### Searching crystals that contain thallium for a chosen minimum direct gap

Which of 11 crystals that contain thallium has a minimum direct gap of 4.967 eV, within 0.100 eV? We calculate the minimum direct gap with HSE06@PBE in GPAW, one candidate at a time. Before these calculations, the structures had been relaxed with another method, PBE.

Here are the candidates with their mean atomic mass, which is known in advance.

```
candidate          mean atomic mass (u)
LiTlBr2 (P4/mmm)                   92.8
ZnTl2Br4 (P2_1)                   113.4
TlSbTe2 (R-3m)                    145.3
ZnTl2Cl4 (P2_1)                    88.0
Tl2SnF6 (P-3m1)                    71.3
CsTlAs2F12 (P-1)                   44.7
CsTlPb2F6 (R3)                     86.6
CsTlIF2 (Imm2)                    100.4
NaTlCl2 (R-3m)                     74.6
Cs2GaTlI3F3 (R3m)                  97.8
ZnTl2I4 (P2_1)                    140.2
```

Among crystals that contain thallium, earlier results suggest that the minimum direct gap is mostly smaller when the mean atomic mass is higher. The search makes use of this trend.

A first calculation for Cs2GaTlI3F3 gives 1.993 eV.

Since the result is below the target, we look for a lower mean atomic mass. CsTlAs2F12, at 44.7 u, gives 6.526 eV.

The linear estimate from the last two results is a mean atomic mass of about 63.0 u. The closest remaining candidate is Tl2SnF6, with 71.3 u, and it yields 5.585 eV.

Drawing a straight line through the previous two points, the target should be near a mean atomic mass of 88.8 u. The nearest remaining candidate is ZnTl2Cl4, at 88.0 u, which gives 4.950 eV.

The search ends here, as this crystal matches what we were looking for.